Finding the biaxial strain in the (110) plane that gives TiCu (P4/nmm) a chosen volume per atom

In this part I wanted to find out at which biaxial strain in the (110) plane the volume per atom of TiCu (P4/nmm) reaches 13.61 Å³, within 0.03 Å³. To answer this I ran calculations with PBEsol in the unnamed plane-wave code. My calculations are limited to the settings -3.6, -2.4, -1.2 and 0 %.

For a starting point I chose 0 %. This gave 13.82 Å³.

The value so far was too high. Since stretching a crystal usually gives it more volume, I moved to −1.2 %, which gave 13.61 Å³.

Since this lies within the tolerance, I took it as the final result and stopped.